Our task is to find, among 10 crystals of space group C2/m, a crystal whose density is 6.5 g/cm³, within 0.3 g/cm³. Each candidate is calculated in turn with PBE, using VASP 6.6.1.

We start from the mean atomic mass of the candidates, known in advance and given in the following table.

```
candidate   mean atomic mass (u)
MgS                         28.2
SrIn2Te2S2                  90.9
VAl4N5                      22.9
WSi2                        80.0
Ga5As3N2                    60.1
B5C2                        11.2
TaBiO                      135.3
C2Cl3                       26.1
Cs                         132.9
Ge3P4                       48.8
```

For crystals of space group C2/m, earlier results suggest that mean atomic mass and density mostly rise together. A candidate with a higher mean atomic mass is therefore likely to have a higher density, and we choose accordingly.

We begin with B5C2, for which the calculation gives 2.7 g/cm³.

We fall short of the target, so the next candidate is Ga5As3N2, with a higher mean atomic mass of 60.1 u. Its result is 5.7 g/cm³.

A linear estimate from the last two results points to a mean atomic mass of about 73.1 u. Of those left, WSi2 is nearest at 80.0 u. It gives 9.0 g/cm³.

After three runs, the search ends without a match. Taken together, the results so far and the rule that guided the search place the wanted crystal at a mean atomic mass between 60.1 u and 80.0 u, yet none of the untried candidates falls in that range. The closest result was that of Ga5As3N2, at 5.7 g/cm³.